## The mean nearest-neighbour distance of Ga6In2Se5S3 (P3m1) as a function of pressure

The question addressed is which pressure brings the mean nearest-neighbour distance of Ga6In2Se5S3 (P3m1) to 2.476 Å, within 0.001 Å. Answers are obtained from PBE+D3(BJ) calculations carried out in GPAW. Calculations are available only at the following settings: 0, 0.5, 1 and 1.5 GPa.

Starting at 0.5 GPa, one obtains 2.471 Å.

The result up to this point is too low. Given that pressure usually brings the atoms closer together, the setting 0 GPa is examined next. It gives 2.476 Å. This is within the tolerance around the target, and no further runs are needed. The search required two runs in total.